**Searching crystals that contain phosphorus for a target formation energy**

Question: which of 10 crystals that contain phosphorus reaches a formation energy of -0.18 eV/atom, within 0.02 eV/atom? Candidates are taken one by one and calculated with PBEsol in VASP 6.6.1. For each candidate, the volume per atom is already available from earlier work. The table lists them.

| candidate | volume per atom (Å³) |
|---|---|
| V4AsPC2 (P-6m2) | 11.2 |
| Al2In4Sb3P3 (Cm) | 27.9 |
| Li4Si2PN3 (Amm2) | 16.2 |
| Al4AsP3 (P-43m) | 21.0 |
| NbFeP (half-Heusler) | 13.9 |
| In5As2P3 (R3m) | 26.5 |
| Sr2AuP (Heusler) | 25.5 |
| Al6SbAs4P (C222) | 23.4 |
| Ga4SbAs2P (R3m) | 23.4 |
| In5AsP4 (R3m) | 26.0 |

In previous results for crystals that contain phosphorus, the formation energy is mostly higher when the volume per atom is larger. That trend guides which candidate to try.

The search begins with Sr2AuP, whose formation energy is -0.89 eV/atom.

The value falls short, so the next choice is Al2In4Sb3P3, with a larger volume per atom of 27.9 Å³. It comes out at -0.14 eV/atom.

A linear estimate through the last two points gives a volume per atom of about 27.8 Å³. The remaining crystal closest to that is In5As2P3, at 26.5 Å³. It comes out at -0.19 eV/atom.

So this crystal meets the target -0.18 eV/atom, and no further candidates need to be checked.